# Share of Sb replaced by Bi needed for a chosen density in InSb (zinc blende)

Which share of Sb replaced by Bi brings the density of InSb (zinc blende) to 7.1 g/cm³? We accept results within 0.1 g/cm³. Each run is done with the unnamed code at the PBEsol level. Runs can be done at 0, 25, 50, 75 and 100 % and nowhere else. Any answer has to come from one of these settings.

We start at 50 %. The result is 6.4 g/cm³.

We are below the target. With one point the direction is unclear, so the next run is at 100 %. It yields 7.1 g/cm³.

That is close enough to 7.1 g/cm³. We stop after two runs.